The aim is to find, among 14 crystals of four elements, a crystal whose volume per atom equals 17.922 Å³ to within 0.900 Å³. Candidates are evaluated successively by PBE calculations with VASP 6.6.1.

Known values of mean atomic mass for the candidates are given below.

```
candidate               mean atomic mass (u)
Al2BiAsO6 (Pm)                            43
GaIn2BiSb2 (Cm)                          125
CsSmMnSe4 (P2_12_12_1)                    93
Li2VSbO6 (P4/m)                           28
BaSrCoPb3 (Fddd)                         151
ScGeSbTe4 (Cccm)                         107
MgHgB4C4 (P2/m)                           32
Ho7ErCd3Fe (P6_3mc)                      143
GaCuAg5Sn (Pmm2)                          99
Zn2BeSeS2 (P3m1)                          47
Sc3AlGa2N6 (P3m1)                         32
TiTa2Co8Ir (Cm)                           89
Sr4Zr3SnO12 (P4/m)                        47
Co3Sn2SeS (R3m)                           75
```

Earlier results for crystals of four elements show that those with a higher mean atomic mass mostly also have a larger volume per atom. This tendency guides the choice of candidates. We begin with Sr4Zr3SnO12, for which the volume per atom comes out as 14.096 Å³. The result being too low, the search proceeds to Co3Sn2SeS, whose mean atomic mass of 75 u is higher. It returns 16.250 Å³. The linear estimate based on the preceding two results gives a mean atomic mass of roughly 97 u. We therefore calculate GaCuAg5Sn (99 u), the closest remaining candidate, and obtain 17.718 Å³. Its result meets the target of 17.922 Å³, so this is the crystal that was looked for.